The aim here is to find the thickness of a film with (10-10) faces at which BP (wurtzite) has a mean nearest-neighbour distance of 1.909 Å, within 0.002 Å. The calculations use PBE in GPAW 26.7.0. We only have calculations at 5.5, 8.3, 11.1 and 13.8 Å, so those are the settings to choose from.

A first calculation at 13.8 Å comes out at 1.931 Å. An extreme setting was tried first. The value there is too high. Only one direction is left open. Setting 11.1 Å is run next. It yields 1.923 Å. The direction was right, the distance not yet. The next run, at 5.5 Å, gives 1.885 Å. The runs at 5.5 Å and 11.1 Å fall on either side of the target, so we pick 8.3 Å between them. The result is 1.909 Å. That meets the target: at 8.3 Å the value is 1.909 Å, after four runs.

The table below lists every run from the text above, from first to last.

```
thickness (Å),mean nearest-neighbour distance (Å)
13.8,1.931
11.1,1.923
5.5,1.885
8.3,1.909
```